**Band gap of ZnCd2SeS2 (P3m1) as a function of strain along [11-20] under uniaxial stress**

Calculations with revPBE+D3 in GPAW are used to find the strain along [11-20] under uniaxial stress that gives ZnCd2SeS2 (P3m1) a band gap of 1.102 eV, with a tolerance of 0.007 eV. The crystal structures had been relaxed with PBE before these calculations. Runs are available at 0, +1.2, +2.4 and +3.6 % and at no intermediate or further settings.

The first calculation is done at 0 % and gives 1.154 eV. The first run used a setting at one end of the available range, and the result was too high. Only settings on one side are therefore left, and +1.2 % was run next. It gave 1.120 eV. The direction was right, but a larger step is needed. At +2.4 %, the result is 1.086 eV. The results for the neighbouring settings +1.2 % and +2.4 % enclose 1.102 eV, but both miss it by more than the tolerance. The search therefore finds no suitable setting. The closest value is 1.086 eV for +2.4 %, and a straight line between the two results gives about +1.8 %.